Which of 14 crystals that contain germanium has a minimum direct gap of 3.3 eV, within 0.1 eV? This is found by calculations with optB88-vdW in CP2K, one candidate at a time.

The mean atomic mass is already known for each candidate. It is listed below.

| candidate | structure | mean atomic mass (u) |
|---|---|---|
| Si3GeO8 | C2/m | 23.7 |
| HfSiGeN4 | Cm | 47.9 |
| Ba3GeS4 | Pm-3m | 76.6 |
| HfGeN2 | R-3m | 69.8 |
| GeSb2Te2Se2 | R3m | 104.2 |
| ZrSiGe3SnN8 | Pm | 40.6 |
| CaGeCl4 | P4/nmm | 42.4 |
| Ge2BiAsTe5 | P3m1 | 118.6 |
| GeO2 | P3_221 | 34.9 |
| SiGe3SnPbN8 | Pm | 48.9 |
| Ge3SnSe2S2 | Imm2 | 69.8 |
| GeO2 | rutile | 34.9 |
| Ge4PbTe2Se3 | R3m | 99.0 |
| Hf3GeO8 | Immm | 61.3 |

For crystals that contain germanium, earlier results indicate that a higher mean atomic mass mostly goes with a smaller minimum direct gap. The candidates are chosen with this in mind. For Ge4PbTe2Se3, taken first, a minimum direct gap of 0.8 eV is found. This is too low. So a crystal with a lower mean atomic mass is taken next: GeO2 (P3_221), with 34.9 u. It gives 3.3 eV. The crystal sought has therefore been found.